Question: at which strain along [001] under uniaxial stress does the uniaxial stress of Al3Ga3As5N (Pm) reach -2.394 GPa, within 0.200 GPa? I answer it with GFN1-xTB calculations in tblite. The settings available to me are -2.4, -1.2, +1.2 and +2.4 %, and no others.

Run 1, at +1.2 %, gives 1.059 GPa. The last result is too high, and more stretching needs more tensile stress. I therefore chose -1.2 % as the next setting. Result: -1.115 GPa. A straight line through the last two runs reaches the target at about -2.6 %. The nearest available setting is -2.4 %, which gives -2.320 GPa. The result matches the target of -2.394 GPa closely enough, so I end the search.